**Matching a target ionisation energy among films that contain oxygen**

Candidates from a set of 10 films that contain oxygen are calculated one at a time with HSE06@PBE in GPAW 26.7.0, until one shows an ionisation energy of 3.14 eV within 0.20 eV. All crystal structures are relaxed beforehand with PBE.

The following table gives the band gap of each candidate as obtained in earlier calculations.

```
candidate      crystal structure                    film  band gap (eV)
KClO3(100)                  Pnma                   6.9 Å            6.9
SiO2(001)               P4_2/mnm                   5.4 Å            6.0
Si4SO7(110)                    –  12 Å, S at the surface            4.3
Zn4S3O(10-10)                  –  13 Å, O at the surface            2.7
Mg2ZnO3(010)                C2/m                   4.5 Å            2.5
SnPbO2(110)                 Imma                   5.9 Å            1.9
GeSnO4(010)             P2_12_12                   5.1 Å            2.2
ZnO(11-20)              wurtzite                   4.9 Å            3.2
MgSiO3(0001)                 R-3                   9.1 Å            5.6
CsKO(11-20)                    –   8 Å, K at the surface            1.7
```

Among films that contain oxygen, a larger band gap mostly goes with a higher ionisation energy in earlier results. We use this trend to choose the next candidate.

The first candidate, ZnO(11-20), gives 7.51 eV. Since the result is too high, the next candidate has a smaller band gap. For CsKO(11-20) (1.7 eV), we obtain 3.00 eV. This crystal is the one sought, and the search ends.